## Search over biaxial strain in the (001) plane for a target strain normal to the plane of AlMo4S8 (F-43m)

The aim was to find the biaxial strain in the (001) plane that brings the strain normal to the plane of AlMo4S8 (F-43m) to −1.59 %, within 0.20 %. I calculated it with MACE-MPA-0 in MACE 0.3.16. Only the settings -1.5, -0.75, +0.75 and +1.5 % are open to calculation here.

My first run was at −1.5 %, and the result is 1.45 %. The current value is too high. From physics, a crystal that is stretched in a plane usually gets thinner across it. The next setting is therefore +0.75 %, and there the value is −0.81 %. Taking the last two runs and joining them by a straight line gives about +1.53 % for the target. Running +1.5 %, the closest available, gives −1.70 %. I accepted this value, since it lies within the tolerance, and made no further runs.